## Matching a set effective hole mass within a group of crystals that contain barium

This search covers 11 crystals that contain barium. The goal is an effective hole mass of 0.62 mₑ, within 0.10 mₑ. Candidates are calculated one at a time with r2SCAN in Quantum ESPRESSO. The atomic positions and cells had already been relaxed with PBEsol.

For each candidate, the band gap is already known from previous calculations. The table collects them.

| candidate | band gap (eV) |
|---|---|
| Ba2RuH6 (Fm-3m) | 2.16 |
| BaPO3 (P2_1/c) | 5.76 |
| BaMg2P2 (P-3m1) | 1.50 |
| Ba5P4 (Pnma) | 1.16 |
| BaS (rock salt) | 2.54 |
| BaO2 (I4/mmm) | 2.67 |
| BaBrF (P4/nmm) | 5.31 |
| BaNaP (P-62m) | 1.21 |
| BaClF (P4/nmm) | 5.96 |
| BaSrTi2O6 (P4mm) | 2.38 |
| BaPS3 (P2_1/c) | 3.47 |

Among crystals that contain barium, a larger band gap mostly goes with a larger effective hole mass. This is known from earlier results. It guides the choice of candidates. The first calculation is for BaPS3. It gives 1.31 mₑ. Too high. We move to a smaller band gap and choose BaS (2.54 eV). The result is 0.60 mₑ. This is the crystal we were looking for. The search stops here.